A search by effective electron mass among crystals that contain bismuth

This search goes through 11 crystals that contain bismuth to find an effective electron mass of 0.189 mₑ, within 0.030 mₑ. We calculate the effective electron mass with r2SCAN+D4 in VASP 6.6.1 for one crystal at a time. For each candidate, the band gap is already known from earlier calculations:

| candidate | structure | band gap (eV) |
|---|---|---|
| BiSCl | Pnma | 2.18 |
| BiSeCl | Pnma | 1.97 |
| Mg3Bi2S2Cl8 | C2/m | 2.25 |
| Bi2Se3 | R-3m | 0.66 |
| Hg3Bi2S2Cl8 | C2/m | 3.37 |
| InBiS3 | R3m | 1.51 |
| Bi2SeSCl2 | Pmc2_1 | 2.13 |
| BiSI | Pnma | 2.12 |
| Zn3Bi2S2Cl8 | C2/m | 3.04 |
| BiSbTe2S | R3m | 1.02 |
| Bi2O3 | Fd-3m | 2.84 |

Among crystals that contain bismuth, a larger band gap mostly goes with a larger effective electron mass, as earlier results show. The search uses this to choose its candidates.

1. For Zn3Bi2S2Cl8, the first candidate, the calculated effective electron mass is 0.776 mₑ.
2. A smaller band gap should bring the value down, so we try BiSeCl (1.97 eV) and find 0.389 mₑ.
3. The last two points, on a straight line, place the target near a band gap of 1.42 eV. We choose InBiS3, whose band gap of 1.51 eV comes closest, and obtain 0.256 mₑ.
4. A straight line through the last two results puts the target at a band gap of about 1.28 eV. Among the crystals left, BiSbTe2S comes nearest with 1.02 eV, and it gives 0.193 mₑ.

That matches the target of 0.189 mₑ, and the search stops after four runs.